## Which of the films that contain aluminium has the wanted surface energy

Here the candidates are 12 films that contain aluminium, and the target is a surface energy of 1.00 J/m² within 0.06 J/m². We compute it with SevenNet-0+D3(BJ) in SevenNet for one crystal at a time. Earlier calculations give the mean nearest-neighbour distance of each candidate, as listed in the table below.

| candidate | crystal structure | film | mean nearest-neighbour distance (Å) |
|---|---|---|---|
| AlAs(110) | zinc blende | 8.1 Å | 2.430 |
| Al2O3(0001) | R-3c | 4.3 Å | 1.745 |
| InAlN2(110) | I-42d | 8.4 Å | 1.921 |
| Al2Ga2InP5(100) | Imm2 | 7.8 Å | 2.354 |
| Al2GaSb3(010) | Imm2 | 6.5 Å | 2.639 |
| AlGa2N3(11-20) | P3m1 | 9.5 Å | 1.884 |
| GaAlSb2(11-20) | P3m1 | 8.7 Å | 2.645 |
| Al2InAs2P(010) | Cm | 4.1 Å | 2.398 |
| TaAlO4(010) | Pbcn | 5.6 Å | 1.806 |
| AlGaIn2O6(11-20) | R-3 | 10.5 Å | 1.940 |
| Sc4AlN5(100) | C2/m | 9.1 Å | 2.058 |
| Al4GaSb2P3(11-20) | R3m | 6.1 Å | 2.421 |

What we know from films that contain aluminium is that a larger mean nearest-neighbour distance tends to come with a lower surface energy. The choice of candidates follows from this.

1. Starting with AlAs(110), we find a surface energy of 0.84 J/m².
2. The result is below target, so Al2Ga2InP5(100), with a smaller mean nearest-neighbour distance of 2.354 Å, is next. It gives 0.97 J/m².

The search ends here, since this is the crystal we wanted.